The biaxial strain in the (0001) plane at which the volume per atom of GaP (R-3m) attains 20.80 Å³, to within 0.05 Å³, is to be determined. For this purpose, calculations are carried out with MACE-MPA-0 using MACE 0.3.16. The settings open to calculation are restricted to -1.5, -0.75, 0, +0.75 and +1.5 %.

At +1.5 %, the first run yields 21.13 Å³.
The value obtained so far is too high. Since stretching a crystal usually gives it more volume, the next run is made at 0 %, which gives 20.65 Å³.
A straight line through the last two runs reaches the target at about +0.47 %. The nearest available setting is +0.75 %, which gives 20.89 Å³.
The search ends without a setting that satisfies the tolerance. The target of 20.80 Å³ is enclosed by the results for 0 % and +0.75 %, two neighbouring settings, and the smaller deviation is found at +0.75 %, where the value is 20.89 Å³. Linear interpolation places the target at about +0.47 %.